Using VASP 6.6.1 with r2SCAN, we search for the strain along [100] under uniaxial stress that brings the density of NbW2Mo (Pm) to 14.207 g/cm³ within 0.005 g/cm³. The accessible settings are restricted to -0.75, 0, +0.75 and +1.5 %.

The run at 0 % returns 14.171 g/cm³.

The result so far is too low. Given that stretching a crystal usually lowers its density, -0.75 % is run next and yields 14.206 g/cm³. This meets the target of 14.207 g/cm³ within tolerance, ending the search after two runs.